### Selecting from films that contain gallium by minimum direct gap

From a set of 14 films that contain gallium, a crystal with a minimum direct gap of 1.774 eV, within 0.040 eV, is to be found. For this, PBEsol calculations in the unnamed plane-wave code are carried out on one candidate after another. The table below lists the mean nearest-neighbour distance of each candidate, as obtained in earlier calculations.

```
candidate          crystal structure    film  mean nearest-neighbour distance (Å)
GaIn4Sb3As2(010)                  Cm   4.4 Å                                 2.61
ZnGaAgSe3(010)                    Cm   6.0 Å                                 2.40
GaInP2(11-20)                   P3m1   6.0 Å                                 2.38
AlGaBi2(11-20)                  P3m1  11.2 Å                                 2.72
AlGaIn2Sb4(11-20)               P3m1   8.9 Å                                 2.70
Al2GaInSbAs3(010)                 Cm   4.2 Å                                 2.46
GaIn2As3(11-20)                 P3m1   4.2 Å                                 2.50
GaAlN2(100)                    P-4m2   7.9 Å                                 1.87
AlGa4As5(11-20)                  R3m   4.0 Å                                 2.39
GaN(11-20)                  wurtzite   8.0 Å                                 1.89
AlGaAsP(010)                      Cm  17.7 Å                                 2.37
AlGaIn3P5(010)                    Cm   6.0 Å                                 2.41
GaInO3(100)                     C2/m  19.1 Å                                 1.91
AlGaIn2P4(010)                    Cm  10.0 Å                                 2.39
```

For films that contain gallium, the minimum direct gap is mostly smaller where the mean nearest-neighbour distance is larger, according to earlier results. This relation informs the selection.

The first calculation concerns ZnGaAgSe3(010). Its minimum direct gap comes out at 1.464 eV.

As the value is too low, a candidate with a smaller mean nearest-neighbour distance is selected, namely AlGaAsP(010), with 2.37 Å. Its result is 1.434 eV.

Contrary to the rule of thumb, the calculation for AlGaAsP(010) moved the result away from the target. The mean nearest-neighbour distance is thus not all that matters, and further candidates are examined. Since the value falls short of the target, the next candidate should have a smaller mean nearest-neighbour distance. The calculation for GaInO3(100), whose mean nearest-neighbour distance is 1.91 Å, gives 1.782 eV.

The crystal thus meets the target of 1.774 eV, and the search concludes.